### Matching the minimum direct gap to a target across crystals that contain aluminium

The goal is a minimum direct gap of 0.786 eV, to within 0.080 eV, among 14 crystals that contain aluminium. Candidates are calculated one after another with r2SCAN+D3(BJ) in GPAW. Relaxation of the structures had been done earlier, with PBE.

The table gives the known mean atomic mass of every candidate.

| candidate | structure | mean atomic mass (u) |
|---|---|---|
| AlInSbAs | Pmm2 | 85 |
| Al2GaSb2As | Imm2 | 74 |
| AlInCu2O4 | P-3m1 | 42 |
| AlGa4P5 | Imm2 | 46 |
| AlGa2SbP2 | I-4m2 | 58 |
| Al5Sb2As2P | Imm2 | 56 |
| AlP | R-3m | 29 |
| AlIn3O6 | Cm | 47 |
| Al3AsP2 | Pmn2_1 | 36 |
| GaAlSb2 | P3m1 | 85 |
| Al2Ga3As3P2 | Imm2 | 55 |
| AlGa3O6 | Cm | 33 |
| Ga3AlN4 | P-43m | 37 |
| Al2GaAsP2 | Imm2 | 43 |

Earlier results for crystals that contain aluminium show that those with a higher mean atomic mass mostly have a smaller minimum direct gap. This guides the choice of candidates. We start with Al2Ga3As3P2 and obtain 1.753 eV. Since that is too high, AlInSbAs, with a higher mean atomic mass of 85 u, is next. Result: 0.420 eV. Linear estimate: mean atomic mass ≈ 77 u. Closest remaining candidate: Al2GaSb2As, at 74 u. Result: 0.827 eV. It meets the target 0.786 eV, and the search ends with this crystal.